## The volume per atom of CoNiSiGe (P2_1/m) as a function of biaxial strain in the (001) plane

The aim was to find the biaxial strain in the (001) plane at which CoNiSiGe (P2_1/m) has a volume per atom of 11.881 Å³, to within 0.030 Å³, using PBEsol calculations in the unnamed plane-wave code. Calculations are available only at -4.5, -3, -1.5 and 0 %, so the answer is limited to these settings.

The search began at 0 %, where the value is 12.292 Å³. Given that stretching a crystal usually gives it more volume, a value that is too high points toward −1.5 %, and the run there gave 12.117 Å³.

From a straight line through the two latest points, the target should lie at about −3.5 %. The closest setting, −3 %, gives 11.949 Å³. The change was in the right direction but too small, and the next run, at −4.5 %, goes further. It gives 11.803 Å³. Between the neighbouring settings −4.5 % and −3 % the result crosses the target of 11.881 Å³, but neither lies within the tolerance, so no available setting fits. Of the two, −3 % comes closest with 11.949 Å³, and a linear estimate puts the target at about −3.7 %.